**Finding a crystal with a target mean nearest-neighbour distance among crystals that contain barium**

Here we search among 12 crystals that contain barium for a crystal with a mean nearest-neighbour distance of 2.21 Å, give or take 0.03 Å. Each candidate is calculated separately with PET-MAD-S 1.6 in UPET 0.3.1. The following table lists the candidates together with their mean atomic mass, which is already known.

| candidate | mean atomic mass (u) |
|---|---|
| Ba3PbO (Pm-3m) | 127 |
| BaNbO3 (cubic perovskite) | 56 |
| BaZr2PbO6 (P4/mmm) | 62 |
| BaHfSb2S2 (P4mm) | 104 |
| Ba2LiPtAs2 (P-6m2) | 104 |
| Ba2SbI (P4/mmm) | 131 |
| Ba2SnPbO6 (P4/mmm) | 70 |
| BaCaZrHfO6 (Pmmm) | 54 |
| BaIr2Bi2 (I4/mmm) | 188 |
| BaSrSi2N4 (Cmc2_1) | 42 |
| BaW2Se6 (C2/m) | 109 |
| BaCd2As2 (P-3m1) | 102 |

We can let earlier results guide the search. Among crystals that contain barium, those with a higher mean atomic mass have mostly also shown a larger mean nearest-neighbour distance.

We begin with Ba2SnPbO6, whose mean nearest-neighbour distance comes out as 2.25 Å. This is too high, so we next try a crystal with a lower mean atomic mass: BaZr2PbO6, whose mean atomic mass is 62 u. It gives 2.26 Å. The result for BaZr2PbO6 has moved away from the target, against our rule of thumb, which shows that the mean atomic mass is not all that matters. We continue the search from here. Since the result is too high, the next candidate should have a lower mean atomic mass. BaNbO3, at 56 u, gives 2.22 Å. With this result we have found the crystal we were after, and no further calculations are needed. In total, the search for 2.21 Å took three runs.